### Which strain along [001] under uniaxial stress gives the uniaxial stress we want for InAs (zinc blende)

For InAs (zinc blende) we search for the strain along [001] under uniaxial stress that gives a uniaxial stress of -1.20 GPa within 0.10 GPa. Each run is an r2SCAN calculation in VASP. Only -2.4, -1.2, +1.2 and +2.4 % are available as settings for a run.

Starting point: +1.2 %, which gives 0.62 GPa. The current result is too high. It helps to recall that more stretching needs more tensile stress. Following that, we moved to -1.2 %, with a result of -0.60 GPa. A linear estimate from the last two runs points to about -2.4 %. We run at the closest available setting, -2.4 %, and get -1.15 GPa. The result lies within the tolerance, and we stop the search at this point.